This section determines which share of Sb replaced by P brings the lattice parameter b of Al2InBSb4 (Pmm2) to 8.3510 Å within 0.0500 Å, using PBEsol in VASP. Calculations are available only at 0, 25, 50, 75 and 100 %.

At 50 %, the starting point, the value is 8.0933 Å.

The result lies below the target. To find out which way to move, a second run is made at 75 %, giving 7.7417 Å.

From a linear estimate through the last two points, the target lies at about 32 %. The next run therefore uses 25 % and gives 8.3436 Å.

With this result inside the tolerance, the search is complete.